Calculations with PET-OMAD-S in UPET were used to find the share of Sn replaced by Pb at which Pd2GeSn (Pmn2_1) has a volume per atom of 18.253 Å³, within 0.050 Å³. The calculations are limited to 0, 25, 50, 75 and 100 %.

At 25 %, the first calculation gave 17.534 Å³. The result fell short of the target. A second run at 50 % was needed to see which way to move, and it gave 17.773 Å³. The last change moved toward the target but fell short. A run further on, at 75 %, gave 18.002 Å³. The direction was right, but the step too small. We therefore continued to 100 % and obtained 18.231 Å³. This meets the tolerance. In total, the search required four runs.